Which of the tin-doped crystals that contain sulfur has the wanted substitution energy

Which of 8 tin-doped crystals that contain sulfur has a substitution energy of 0.87 eV, within 0.06 eV? To find out, I calculated the substitution energy for one candidate at a time. I used PBE in VASP.

We begin with known values. The following table gives the change in volume per atom of each candidate from earlier calculations.

| candidate | crystal structure | defect | change in volume (%) |
|---|---|---|---|
| Ga3SbS4 | I4/mmm | Sn-doped, cell of 32 atoms | -0.205 |
| VCu3S4 | P-43m | Sn-doped, cell of 32 atoms | 3.145 |
| B2TeS2 | I4_1md | Sn-doped, cell of 30 atoms | 8.948 |
| Rb2Sc2Bi2S | I4/mmm | Sn-doped, cell of 35 atoms | 0.339 |
| AlInS3 | R3c | Sn-doped, cell of 30 atoms | 0.788 |
| PdSbS | P2_13 | Sn-doped, cell of 24 atoms | -0.327 |
| CuSbS2 | Pnma | Sn-doped, cell of 32 atoms | 0.253 |
| ZnAlInS4 | R3m | Sn-doped, cell of 28 atoms | 0.763 |

Earlier results for tin-doped crystals that contain sulfur show a trend. Those with a larger change in volume per atom mostly have a higher substitution energy. We use this to guide the choice. The first crystal to be calculated is Sn-doped VCu3S4. It gives 4.45 eV. The last result is above the target. So I looked for a smaller change in volume per atom. Sn-doped PdSbS has a change in volume per atom of -0.327 % and gives -0.20 eV. A straight line through the last two results puts the target at a change in volume per atom of about 0.472 %. Of the remaining candidates, Sn-doped Rb2Sc2Bi2S comes nearest, with 0.339 %. It gives 0.60 eV. I drew a straight line through the last two results. It meets the target at a change in volume per atom of roughly 0.564 %. Sn-doped ZnAlInS4 is nearest to this, with 0.763 %, and gives 0.85 eV. The result lies within the tolerance. This crystal is the answer, found after four runs.